The volume per atom of SnSiO4 (Pc) depends on the strain along [010] under uniaxial stress, and the task is to find the setting at which it equals 17.437 Å³ within 0.020 Å³. All calculations use PET-MAD-S 1.6 in UPET 0.3.1. Only the settings 0, +1, +2 and +3 % are available for the runs.

The first calculation, at 0 %, gives 17.282 Å³.

So far the value is too low. Since stretching a crystal usually gives it more volume, the next setting should lie on the side that corrects this, and +1 % was chosen. It gave 17.434 Å³. This is within the tolerance, and the search ends here after two runs.